## Finding the share of N replaced by C that gives HfN (rock salt) a target density

At what share of N replaced by C does the density of HfN (rock salt) reach 13.0 g/cm³, within 0.1 g/cm³? We answer this with PET-OMat-S calculations in UPET 0.3.1. Only 0, 33.3, 66.7 and 100 % can be used as settings for the runs.

At 0 % the result is 13.7 g/cm³. Starting from an extreme setting gave a value above the target. That leaves only the settings on one side, and 33.3 % comes next, at 13.3 g/cm³. A straight line through the last two runs reaches the target at about 58 %. The nearest available setting is 66.7 %, which gives 13.0 g/cm³. That is within the tolerance of the target, so the search stops here.